Our goal is a crystal with a minimum direct gap of 2.35 eV, allowing 0.08 eV either way. There are 13 crystals that contain sulfur to choose from, and each calculation, done with LDA in GPAW, covers one of them. Keep in mind that the geometries come from an earlier relaxation with PBE. For every candidate the mean atomic mass is already known. Here it is:

| candidate | structure | mean atomic mass (u) |
|---|---|---|
| Zn5Hg3S8 | P3m1 | 74 |
| Pb3SeS2 | I4/mmm | 127 |
| ZnCdSeS | Cm | 72 |
| Pb3Se2S | Immm | 135 |
| BaZn4Pb7S12 | Pm | 93 |
| SrLuCuS3 | Cmcm | 70 |
| BaSrSO | R3m | 68 |
| PbS | rock salt | 120 |
| K2LaLuS4 | C2/m | 65 |
| RbKAu6S4 | Cm | 120 |
| Pb2SeS | P4mm | 131 |
| Mg5Zn3SeS7 | P3m1 | 39 |
| Cd3HgS4 | Pm | 83 |

For crystals that contain sulfur, earlier results show the mean atomic mass and the minimum direct gap mostly moving in opposite directions, so a higher mean atomic mass suggests a smaller minimum direct gap. That guides our choice.

First up is Pb3Se2S, with a result of 0.28 eV. Being below the target, the result points to a lower mean atomic mass. For K2LaLuS4 (mean atomic mass 65 u), the calculation gave 2.34 eV. So this crystal is the one we were looking for.